This search determines which of 12 crystals of three elements reaches a maximum zone-centre phonon frequency without LO shift of 248.43 cm⁻¹ within 20.00 cm⁻¹. The maximum zone-centre phonon frequency without LO shift is obtained with PBEsol in VASP 6.6.1, for one candidate per run. For guidance, the previously known mean atomic mass of each candidate is listed.

\begin{tabular}{lrr}
\hline
candidate & structure & mean atomic mass (u) \\
\hline
NaAgCl2 & R3m & 50.4 \\
BaTeO3 & P2\_1/m & 62.6 \\
Ga3SbP2 & P3m1 & 65.5 \\
GaCuSe2 & I-42d & 72.8 \\
Rb2PtCl4 & P4/mmm & 72.5 \\
AlB3As4 & Amm2 & 44.9 \\
SrAg2Te2 & P-3m1 & 111.7 \\
NiCu2Pt & Pmm2 & 95.2 \\
Ti3Ru2Mo & P4/mmm & 73.6 \\
KSnAs & P6\_3mc & 77.6 \\
MgZnO2 & I-42d & 30.4 \\
Al5B3N8 & Pm & 17.5 \\
\hline
\end{tabular}

Among crystals of three elements, a higher mean atomic mass has mostly gone with a lower maximum zone-centre phonon frequency without LO shift in earlier results. The next candidate is chosen on this basis.

For MgZnO2, the first crystal calculated, the maximum zone-centre phonon frequency without LO shift comes out as 545.66 cm⁻¹. Since the value exceeds the target, the search moves to a higher mean atomic mass. BaTeO3, at 62.6 u, gives 727.76 cm⁻¹. The outcome for BaTeO3 does not follow the rule of thumb, so mean atomic mass cannot be the only relevant quantity. The search continues with the remaining candidates. To lower the result, SrAg2Te2 is chosen, whose mean atomic mass is higher (111.7 u). Its value is 130.39 cm⁻¹. Linear estimate: target at mean atomic mass ≈ 102.0 u. Nearest remaining candidate: NiCu2Pt, mean atomic mass 95.2 u. Result: 250.25 cm⁻¹. With 250.25 cm⁻¹, NiCu2Pt fulfils the condition, and the search ends after four runs.